# Ionisation energy among single layers that contain sulfur

We search 8 single layers that contain sulfur for an ionisation energy of 5.5 eV, within 0.1 eV. The calculations use PBEsol+D3 in SIESTA. One candidate is done at a time. From earlier calculations, the mean nearest-neighbour distance is known for every candidate. It is listed below.

```
candidate,mean nearest-neighbour distance (Å)
Bi2S3,2.78
Al2SeS,2.39
Sb2S2O,2.33
As2S3,2.30
In3Se2S,2.59
Sb2S3,2.72
SnS2,2.59
GaS,2.34
```

In single layers that contain sulfur, the ionisation energy is mostly higher where the mean nearest-neighbour distance is larger. Earlier results show this, and we use it to choose.

Sb2S3 is calculated first. It gives 5.9 eV.

The result is above the target. So the next pick is In3Se2S, with a smaller mean nearest-neighbour distance of 2.59 Å. It gives 6.1 eV.

For In3Se2S the value went the wrong way. The rule of thumb failed here. The mean nearest-neighbour distance is not the only factor. The search continues. Since the result is too high, the next candidate has a smaller mean nearest-neighbour distance. This is GaS, with 2.34 Å. Its result: 6.2 eV.

The result for GaS moved away from the target. This goes against the rule of thumb. So the mean nearest-neighbour distance is not all that counts. The search goes on. Since the result is too high, the next candidate has a smaller mean nearest-neighbour distance. This is As2S3, with 2.30 Å. Its result: 5.5 eV.

This meets the target: As2S3, with 5.5 eV. It took four runs.